The aim here is to find the biaxial strain in the (0001) plane for which NiH2O2 (P-3m1) has a density of 4.32 g/cm³, to within 0.01 g/cm³. Calculations were carried out with SIESTA 5.4.2 at the vdW-DF-C09 level. Runs are available at -0.75, 0, +0.75 and +1.5 % and at no other settings.

We began at 0 %, which yields 4.28 g/cm³. Because stretching a crystal usually lowers its density, a result that is too low points towards −0.75 %. The calculation at that setting gives 4.32 g/cm³. This meets the target within the tolerance, and the search is therefore complete.